Goal: a volume per atom of 24.97 Å³ for Cd5SeS4 (R3m), within 0.06 Å³, by tuning the biaxial strain in the (10-10) plane. Calculations: Stillinger-Weber in LAMMPS. My runs have to be done at one of -1.6, -0.8, 0, +0.8 and +1.6 %.

First setting tried: 0 %. Result: 25.39 Å³.

So far the result is too high. I know that stretching a crystal usually gives it more volume, so the next setting to try was −1.6 %. It gave 24.81 Å³.

The last two runs, joined by a straight line, point to about −1.16 %. The closest I can take is −0.8 %, which gives 25.09 Å³.

End of search, no setting found. The results for the neighbouring settings −1.6 % and −0.8 % bracket 24.97 Å³, yet both miss the tolerance. Best is −0.8 %, giving 25.09 Å³. By linear interpolation the target would sit near −1.14 %.

For the record, these are all the runs in the order they were made.

| strain (%) | volume per atom (Å³) |
|---|---|
| 0 | 25.39 |
| −1.6 | 24.81 |
| −0.8 | 25.09 |